The volume per atom of 9 crystals of space group Pm is calculated one by one with PET-OMat-S in UPET until one comes within 0.2 Å³ of 13.6 Å³. The following table lists the candidates and their mean atomic masses, which are already known.

| candidate | mean atomic mass (u) |
|---|---|
| ZrTa2IrSi4 | 94.7 |
| Si7Ge3SnC5 | 37.1 |
| Ta3VO10 | 53.8 |
| Pd3Pt2IrGe3 | 124.4 |
| Fe2NiOsB4 | 50.5 |
| Zr2TiNiSi4 | 50.2 |
| Mg3CdO4 | 31.2 |
| Nb3Ir3Si2GeSn | 110.3 |
| Zn2Hg4Te3Se3 | 129.4 |

Among crystals of space group Pm, a higher mean atomic mass has mostly gone with a larger volume per atom in earlier results, and the search uses this as a guide.

The first candidate is Fe2NiOsB4, and its volume per atom comes out as 8.6 Å³. This is too low, so a crystal with a higher mean atomic mass is next: ZrTa2IrSi4, whose mean atomic mass is 94.7 u. It gives 15.6 Å³. This is too high, so a crystal with a lower mean atomic mass is next: Ta3VO10, whose mean atomic mass is 53.8 u. It gives 13.7 Å³. This is the crystal sought, since its result meets the target of 13.6 Å³.